# Search over strain along [001] under uniaxial stress for a chosen volume per atom of FeW (Cmmm)

I want the strain along [001] under uniaxial stress that brings the volume per atom of FeW (Cmmm) to 13.83 Å³, within 0.01 Å³, and I find it through EAM calculations in LAMMPS. Runs are possible at -2, -1, 0, +1 and +2 %, and at no settings outside this list.

At -2 %, the first calculation yields 13.69 Å³.

So far the result has been too low. Stretching a crystal usually gives it more volume, which is why I chose 0 % for the next run. The result was 13.83 Å³.

The value is within the tolerance, which completes the search in two runs.